For Ga3AlAs4 (R3m) we are looking for the strain along [1-100] under uniaxial stress that gives a band gap of 0.63 eV, with a tolerance of 0.02 eV. The calculations use PBEsol in VASP 6.6.1. The settings we can run are 0, +1.5, +3 and +4.5 %, and those are the only ones available to us.

We begin at +4.5 %, which gives 0.26 eV. Starting at the edge of the available settings gave a value below what we want. Nothing lies past that edge, so the search can only continue inward, with +3 %. That run gives 0.39 eV. From the last two runs, a linear estimate says about +0.2 %. We go to 0 %, as close as we can get, and the result is 0.64 eV. That is within the tolerance of the target, so the search ends here.